Which strain along [010] under uniaxial stress brings the uniaxial stress of TiSi (Pnma) to 1.4 GPa, within 0.4 GPa, was established by successive PBEsol calculations with GPAW 26.7.0. Calculations are available only at -1.6, -0.8, +0.8 and +1.6 %, so the search is confined to these settings.

The search begins at -1.6 %, where the value is -3.5 GPa. Because more stretching needs more tensile stress, a result that is too low points to the side of the range where +0.8 % lies, and the run at that setting gave 1.7 GPa. This lies within the tolerance, and the search ended there. Interpolated between the runs, the setting for exactly 1.4 GPa lies at about +0.662 %.